### Searching crystals with the Heusler structure for a target density

This search covers 12 crystals with the Heusler structure. The goal is a density of 3.39 g/cm³ within 0.30 g/cm³, and we calculate candidates one at a time using LDA in GPAW. The mean atomic mass of each candidate is known beforehand and is shown below.

```
candidate  mean atomic mass (u)
Mg2AgAu                   88.36
HfGaNi2                   91.40
TiGaNi2                   58.74
Li2AuPd                   79.32
ZrGaNi2                   69.58
LiAl2Pt                   64.00
HfAu2Sn                  172.78
CsNa2P                    52.47
NaLi2As                   27.95
Li2AgPd                   57.04
Al2NiAg                   55.13
LiGaAg2                   73.10
```

Earlier results for crystals with the Heusler structure show that those with a higher mean atomic mass mostly have a higher density, which helps choose where to look next. We start with LiAl2Pt, which gives a density of 7.88 g/cm³. The value lies above the target, and NaLi2As, whose mean atomic mass of 27.95 u is lower, is tried next. The result is 2.99 g/cm³. That is too low, so a crystal with a higher mean atomic mass is next: CsNa2P, whose mean atomic mass is 52.47 u. It gives 3.45 g/cm³. This crystal meets the requirement, which finishes the search after three runs.